The task is to find the biaxial strain in the (010) plane that brings the in-plane stress of GaIn5As6 (Pm) to -1.05 GPa within 0.20 GPa. I use PBE in GPAW for each run. Only the following settings can be computed: -1.5, -0.75, +0.75 and +1.5 %.

Starting at +0.75 %, I get 0.76 GPa. With the value too high, I use the fact that more stretching needs more tensile stress and pick -1.5 % next. This gives -1.47 GPa. A straight line through the last two runs reaches the target at about -1.08 %. The nearest available setting is -0.75 %, which gives -0.66 GPa. The results for -1.5 % and -0.75 % lie on either side of the target of -1.05 GPa, and there is no setting between them. Neither is within the tolerance. The closer one is -0.75 %, with -0.66 GPa. By linear interpolation the target corresponds to about -1.11 %.